We look for the pressure that gives HfSnO4 (P-4m2) a band gap of 3.37 eV, within 0.01 eV. Each run is an HSE06 calculation in PySCF. The crystal structures were relaxed beforehand with a different method, r2SCAN. Runs were possible at a fixed set of settings only. These were 0, 3, 6, 9 and 12 GPa.

The search begins at 9 GPa, with a result of 3.51 eV. The result is above the target. We need a second point to learn the direction. At 12 GPa, we get 3.57 eV. Draw a straight line through the last two points. It reaches the target near 2.0 GPa. At 3 GPa, the nearest option, the result is 3.37 eV. This is close enough to the target of 3.37 eV. The search stops after three runs.